# The shear strain between [0001] and [1-100] at which In5Sb4P (R3m) reaches a target mean nearest-neighbour distance

We determine the shear strain between [0001] and [1-100] at which In5Sb4P (R3m) has a mean nearest-neighbour distance of 2.7737 Å. The tolerance is 0.0004 Å. Calculations use PBE as implemented in Quantum ESPRESSO 7.5. Calculations are available only at 0, +2.25, +4.5 and +6.75 %.

Our first run uses +4.5 % and returns 2.7764 Å. This value is too high. One run does not show the direction, so we try +2.25 %. It gives 2.7792 Å. A straight line through the last two runs reaches the target near +6.7 %. The nearest available setting is +6.75 %. It gives 2.7738 Å. The search is complete after three runs, as this result lies within the tolerance.